For TaNO (P2_1/c), the task is to find the share of N replaced by P at which the lattice parameter c equals 5.2872 Å to within 0.0060 Å. The runs below are PET-OMAD-S calculations done in UPET. The set of allowed settings is limited to 0, 4.17, 6.25 and 12.5 %.

We start at 6.25 %. This gives 5.2204 Å. The result lies too low. One point alone does not show the trend, so we add a run at 4.17 %, which yields 5.2036 Å.

Following a straight line through the last two points, the target should lie near 14.5 %. So the next run is at 12.5 %, the closest setting, and gives 5.2896 Å. This is within the tolerance, so the search ends after three runs.